# Density of Zn2TeS (R3m) as a function of biaxial strain in the (0001) plane

Calculations with PET-OMAD-S in UPET 0.3.1 were used to determine the biaxial strain in the (0001) plane at which the density of Zn2TeS (R3m) reaches 5.02 g/cm³, within 0.01 g/cm³. No settings other than -1.6, -0.8, 0, +0.8 and +1.6 % were considered in the calculations.

A first run is made at −0.8 %. It gives 5.19 g/cm³. The next run used 0 %, which gave 5.13 g/cm³. This setting was chosen on the side indicated by physics, since stretching a crystal usually lowers its density and the preceding value was too high. By a linear estimate from the last two runs, the target lies at about +1.47 %. The run is made at the nearest available setting, +1.6 %, and gives 5.02 g/cm³. The deviation from the target is within the tolerance. The search was therefore closed.

A complete record of the runs, arranged in the order in which they were made, is given in the table below.

```
strain (%)  density (g/cm³)
−0.8                   5.19
0                      5.13
1.6                    5.02
```